Among 11 crystals of space group C2, we looked for one with a volume per atom of 11.4 Å³, within 0.5 Å³. The volume per atom was calculated with r2SCAN+D3(BJ)-ATM in the unnamed code, candidate by candidate. Each candidate came with a known mean atomic mass, shown below.

```
candidate     mean atomic mass (u)
Y2TaNbO8                      48.3
ScAlIn2N4                     44.7
Ga4Cu2P2SeS3                  53.6
W2MoSiGe5                     95.0
In2Au2SeS3                    99.8
In2Cu2SeS3                    66.5
Ga4Cu2P2Se3S                  61.4
HfTiSi3Ge                     63.9
MgHfSi2O7                     33.7
In2Ag2SeS3                    77.6
Ti3MoSi2C6                    30.6
```

Earlier results for crystals of space group C2 showed a pattern. Those with a higher mean atomic mass mostly had a larger volume per atom. This guided the choice. A first calculation on W2MoSiGe5 gave a volume per atom of 14.6 Å³. That was too high. So a crystal with a lower mean atomic mass came next: In2Ag2SeS3, with 77.6 u. It gave 25.1 Å³. Against the rule of thumb, In2Ag2SeS3 took us further from the target. Clearly mean atomic mass was not the only factor. The search continued. To bring the result down, we look for a crystal with a lower mean atomic mass. MgHfSi2O7, at 33.7 u, gives 11.4 Å³. This was the one. It met the target of 11.4 Å³, and the search ended after three runs.